For LiCoO2 (R-3m), we look for the pressure at which the lattice parameter c equals 13.67 Å within a tolerance of 0.03 Å. The answer is found by running r2SCAN calculations in GPAW 26.7.0 at several settings. Because runs are possible only at 0, 5, 10 and 15 GPa, any setting outside this list lies beyond what the data set can address.

The search begins at 15 GPa, where the result is 13.48 Å. The result up to here was too low. Given that pressure usually shortens the lattice parameters, the appropriate next setting was 10 GPa, and it gave 13.65 Å. With this the search was complete, since the result is within the tolerance.